**A target effective electron mass among crystals that contain bismuth**

We searched 13 crystals that contain bismuth for an effective electron mass of 0.52 mₑ within 0.01 mₑ, calculating one candidate at a time with r2SCAN+D3(BJ) in VASP.

The table lists the minimum direct gap of each candidate, taken from earlier calculations.

\begin{tabular}{lrr}
\hline
candidate & structure & minimum direct gap (eV) \\
\hline
BiTeI & P3m1 & 1.526 \\
Bi2Te3 & R-3m & 0.679 \\
LaAl2BiO6 & P4\_2/mcm & 3.517 \\
BiSbTe3 & P2/m & 0.475 \\
Bi3SbTe6 & Pm & 0.592 \\
Bi6Te3Se4S2 & P-1 & 1.171 \\
Na2La2BiCl5 & I4/mmm & 0.303 \\
TaBiC2 & P6\_3mc & 1.664 \\
NbBiC2 & P6\_3mc & 1.381 \\
BiSbTe2Se & P2\_1/m & 0.367 \\
BiSb3Te2Se4 & Pm & 0.676 \\
AuBiCl4 & Cmmm & 1.249 \\
Bi6Te3Se4S2 & Cm & 1.178 \\
\hline
\end{tabular}

Earlier results show that, for crystals that contain bismuth, the effective electron mass is mostly larger when the minimum direct gap is larger. This guides which candidate comes next.

1. First up is Na2La2BiCl5: 0.19 mₑ.
2. Too low. Next is TaBiC2, with the larger minimum direct gap of 1.664 eV, giving 0.52 mₑ.

That matches 0.52 mₑ within tolerance, and this crystal is the one looked for, found after two runs.